Exercise: searching crystals that contain hafnium for a wanted maximum zone-centre phonon frequency without LO shift

We have 10 crystals that contain hafnium. We look for one with a maximum zone-centre phonon frequency without LO shift of 731 cm⁻¹, within 20 cm⁻¹. Each candidate is calculated separately with SevenNet-l3i5+D3(BJ), using SevenNet 0.13.0. We already know the mean nearest-neighbour distance of every candidate from earlier calculations. The values are as follows.

<table>
<tr><th>candidate</th><th>mean nearest-neighbour distance (Å)</th></tr>
<tr><td>HfTiPb2O6 (Fm-3m)</td><td>2.155</td></tr>
<tr><td>ZrHfO4 (Cmmm)</td><td>2.094</td></tr>
<tr><td>HfSi5C6 (P3m1)</td><td>1.904</td></tr>
<tr><td>HfGeO4 (P-4m2)</td><td>1.950</td></tr>
<tr><td>HfSnSe2S2 (P3m1)</td><td>2.609</td></tr>
<tr><td>NaLaHf2O6 (I-42m)</td><td>2.165</td></tr>
<tr><td>HfSeS (P3m1)</td><td>2.582</td></tr>
<tr><td>SrHfSe3 (P4mm)</td><td>2.686</td></tr>
<tr><td>Ba2ZrHfO6 (P4/mmm)</td><td>2.269</td></tr>
<tr><td>HfSiC2 (R3m)</td><td>1.973</td></tr>
</table>

Among crystals that contain hafnium, a larger mean nearest-neighbour distance mostly goes with a lower maximum zone-centre phonon frequency without LO shift. This is known from earlier results, and it guides our choice.

We start with HfSeS. The result is 319 cm⁻¹. Too low. We move to a smaller mean nearest-neighbour distance and choose ZrHfO4 (2.094 Å). This gives 775 cm⁻¹. A straight line through the last two results puts the target at a mean nearest-neighbour distance of about 2.141 Å. Of the crystals left, HfTiPb2O6 comes nearest, with 2.155 Å. It gives 826 cm⁻¹. For HfTiPb2O6 the value moved the wrong way. The rule of thumb fails here. The mean nearest-neighbour distance alone does not decide the result. We continue. We are too high. A crystal with a larger mean nearest-neighbour distance should help. Ba2ZrHfO6 has 2.269 Å and gives 714 cm⁻¹. This crystal is the one we were looking for.